We want the pressure at which GaAlP2 (P3m1) has a volume per atom of 20.63 Å³, give or take 0.03 Å³. The runs below use PBE in SIESTA. You can't pick an arbitrary value here. Runs are possible only at 0, 0.5, 1 and 2 GPa.

Starting at 0 GPa, the run gives 21.12 Å³. The value so far is too high. Since pressure lowers the volume per atom, the next setting to try is 1 GPa, and that gives 20.85 Å³. From the last two results, a straight line hits the target at roughly 1.81 GPa. The nearest setting, 2 GPa, gives 20.61 Å³. The result is within the tolerance around the target, which ends the search after three runs.